This section determines the pressure at which LaFeSb2O6 (R3) attains a band gap of 0.867 eV, within 0.020 eV, using PBEsol calculations carried out in VASP. Calculations are available at 0, 2.5, 5 and 7.5 GPa and at no other settings.

Starting at 0 GPa gives a value of 1.013 eV.

The first run was placed at one end of the range of settings, and its result came out too high. Only settings on one side are left to try, so the search moves to 5 GPa, which gives 0.772 eV.

A linear estimate from the last two results puts the target near 3.0 GPa. The closest setting that can be used is 2.5 GPa, where the result is 0.857 eV.

That is close enough to the target of 0.867 eV, so no further run is needed.

For reference, the table below lists every run in the sequence in which it was made.

<table>
<tr><th>pressure (GPa)</th><th>band gap (eV)</th></tr>
<tr><td>0</td><td>1.013</td></tr>
<tr><td>5</td><td>0.772</td></tr>
<tr><td>2.5</td><td>0.857</td></tr>
</table>